Finding the share of S replaced by Se that gives PbS (rock salt) a target volume per atom

The task is to find the share of S replaced by Se that gives PbS (rock salt) a volume per atom of 26.5 Å³, to within 0.1 Å³. The runs use PBEsol in VASP. Calculations are available only at the following settings: 0, 25, 50, 75 and 100 %.

Starting at 75 %, the run gives 27.8 Å³. Since the result is too high and one run cannot tell the direction, a second run follows at 25 %. It gives 26.4 Å³.

This meets the target: at 25 % the value is 26.4 Å³, after two runs. Interpolating between the runs puts the exact value of 26.5 Å³ at about 28.6 %.